The biaxial strain in the (0001) plane required for WS2 (P6_3/mmc) to have a volume per atom of 18.971 Å³, within a tolerance of 0.070 Å³, is found through a series of r2SCAN+rVV10 calculations in the unnamed plane-wave code. Runs can be carried out at -1.5, 0, +1.5 and +3 %, and at no other setting.

At 0 %, the initial run gives 18.118 Å³. It is known that stretching a crystal usually gives it more volume. As the result so far is too low, the search moves to +3 %, where the value is 18.995 Å³. With the result inside the tolerance, the search is complete after two runs. The runs, interpolated, indicate that 18.971 Å³ is met exactly at about +2.92 %.